## Finding the right pressure for a chosen band gap in CO2 (P3_221)

At which pressure does the band gap of CO2 (P3_221) reach 8.68 eV, give or take 0.01 eV? Calculations with HSE06@PBE in GPAW can answer that. The crystal structures were relaxed beforehand with PBEsol, a different method from the one used for these values. Runs are possible at 0, 2.5, 5, 7.5 and 10 GPa, and at no other settings.

The first run, at 0 GPa, gives 8.56 eV. The opening run sat at one end of the range of settings, and its value was too low. With only one direction left to explore, we move to 2.5 GPa, which produces 8.60 eV. The last two runs, joined by a straight line, reach the target at roughly 7.5 GPa. So the next run is at 7.5 GPa, the nearest setting available, giving 8.68 eV. This meets the target of 8.68 eV within the tolerance, so no further runs are needed. In all, the search took three runs.